## Selecting from crystals that contain caesium by maximum zone-centre phonon frequency without LO shift

Using SevenNet with SevenNet-l3i5, candidates from 10 crystals that contain caesium are calculated one by one until one has a maximum zone-centre phonon frequency without LO shift of 208.7 cm⁻¹ within 30.0 cm⁻¹.

Each candidate's volume per atom, known from earlier calculations, is shown in the table.

| candidate | structure | volume per atom (Å³) |
|---|---|---|
| CsO | Immm | 27.7 |
| CsO2 | I4/mmm | 24.5 |
| Cs2LiLuCl6 | R-3m | 30.1 |
| Cs4KF5 | C2/m | 27.0 |
| Cs2NaFeF6 | Fm-3m | 17.4 |
| Cs2TaNbO6 | Pmm2 | 18.8 |
| CsPbBrCl2 | P4/mmm | 39.6 |
| Cs4NbGaBr12 | R-3m | 40.1 |
| Cs4NbAlBr12 | R-3m | 40.2 |
| CsInSn2O6 | P4/mmm | 14.1 |

The choice is guided by earlier results for crystals that contain caesium: where the volume per atom is larger, the maximum zone-centre phonon frequency without LO shift is mostly lower. A first calculation, for Cs2NaFeF6, returns 451.5 cm⁻¹. With the value too high, Cs4KF5 is tried next for its larger volume per atom of 27.0 Å³. Result: 205.0 cm⁻¹. That matches the target of 208.7 cm⁻¹, so this is the crystal the search was looking for. Total: two runs.